Finding the thickness of a film with (11-20) faces that gives MgZnO2 (P3m1) a wanted minimum direct gap

At which thickness of a film with (11-20) faces does the minimum direct gap of MgZnO2 (P3m1) reach 2.24 eV, within 0.01 eV? To answer this, calculations with PBEsol+D3(BJ) in SIESTA 5.4.2 are run at several settings. The settings available for the runs are limited to 4.9, 6.5, 8.2 and 9.8 Å.

A first calculation at 9.8 Å returns 2.20 eV. The first run already used a setting at one end of the available range, and its value came out too low. Only settings on one side of it are therefore left to try, so the search moves on to 6.5 Å, which gives 2.32 eV. The results at 6.5 Å and 9.8 Å fall on either side of the target. A run at 8.2 Å, in between, yields 2.24 eV. Since this is within the tolerance, no further runs are needed, and the search ends after three runs.